### Pressure as a means of adjusting the lattice parameter b of TaNb2N3 (Immm)

The aim was to find the pressure that brings the lattice parameter b of TaNb2N3 (Immm) to 4.383 Å, within 0.002 Å. The calculations used PBEsol in SIESTA 5.4.2. The calculations are limited to 0, 2, 4 and 6 GPa.

We started at 2 GPa and obtained 4.378 Å.
So far the result is too low. It is known that pressure usually shortens the lattice parameters. The search therefore moves to 0 GPa. There the value is 4.387 Å.
No available setting meets the tolerance. The results for 0 GPa and 2 GPa, two adjacent settings, lie on either side of 4.383 Å. The better of these is 0 GPa, giving 4.387 Å. Interpolating linearly between them, the target would be reached at about 0.9 GPa.